### A screen of crystals that contain magnesium for a target mean nearest-neighbour distance

The question is which of 9 crystals that contain magnesium has a mean nearest-neighbour distance of 2.7849 Å, within 0.0300 Å. The mean nearest-neighbour distance is calculated for one candidate at a time with PBEsol in VASP 6.6.1. For each candidate, the mean atomic mass is known in advance:

| candidate | mean atomic mass (u) |
|---|---|
| Mg2Sc3AlO8 (R-3m) | 24 |
| Mg5Zn3TeSeS6 (Cm) | 45 |
| LaCeMg2 (Heusler) | 82 |
| MgScHC (P4/mmm) | 21 |
| MgAl2 (P-3m1) | 26 |
| MgZn5Hg2Te4S4 (P1) | 87 |
| MgZnGa (I-4m2) | 53 |
| Ba2MgO3 (P-3m1) | 58 |
| Mg3CdSe2S2 (Cm) | 51 |

This search draws on earlier results for crystals that contain magnesium. In those, the mean nearest-neighbour distance was mostly larger when the mean atomic mass was higher. The next candidate is chosen accordingly.

First, Mg3CdSe2S2 is calculated. It gives 2.4857 Å. The value is too low. The search moves to a higher mean atomic mass. For LaCeMg2, with 82 u, the result is 3.3331 Å. The linear estimate from the last two results is a mean atomic mass of roughly 62 u. Ba2MgO3, with 58 u, is the closest of those left, and its result is 2.5054 Å. The search ends without a match. The results so far and the rule that guided the search place the wanted mean atomic mass between 58 u and 82 u. No untried candidate has a mean atomic mass in that range. The closest result was that of Ba2MgO3, at 2.5054 Å.